## Picking out one of the crystals of four elements with a given effective hole mass

The task is to find, among 14 crystals of four elements, a crystal with an effective hole mass of 0.488 mₑ, to within 0.040 mₑ, calculating one candidate at a time with r2SCAN in VASP 6.6.1.

Each candidate's minimum direct gap is already known from earlier calculations, and the table below lists them:

```
candidate,structure,minimum direct gap (eV)
Tl2AgBiCl6,Fm-3m,2.52
InAgTeS,I2_12_12_1,0.68
Y3Sc2AlN6,P3m1,1.38
Ti2SiSnO8,Imm2,2.08
Ba2BiAsO6,Fm-3m,3.04
AlInBN3,P3m1,1.41
Mg3HgTe2S2,P3m1,0.99
HfZn4SnO8,P2/m,2.30
Mg2Hg3Te4Se,Imm2,0.51
AlGa2Sb2P,P3m1,0.53
BaHfAl2O6,R32,3.80
Al2GaInN4,P3m1,1.51
Li2CdSnS4,Pmn2_1,2.50
NaIn3P2Te2,P-4m2,0.87
```

Earlier results for crystals of four elements show that a larger minimum direct gap mostly goes with a larger effective hole mass, and we use that to pick the next candidate. First up is Y3Sc2AlN6, which gives 0.414 mₑ. Since that is too low, Al2GaInN4, with a larger minimum direct gap of 1.51 eV, is next. Result: 0.694 mₑ. The result is too high, so a crystal with a smaller minimum direct gap comes next: AlInBN3, with a minimum direct gap of 1.41 eV. It gives 0.588 mₑ. We were aiming for 0.488 mₑ, and combining everything computed so far with the rule we searched by, the wanted crystal should have a minimum direct gap between 1.38 eV and 1.41 eV. The trouble is that no untried candidate lies in that range. Across three runs, the closest value was 0.414 mₑ, for Y3Sc2AlN6.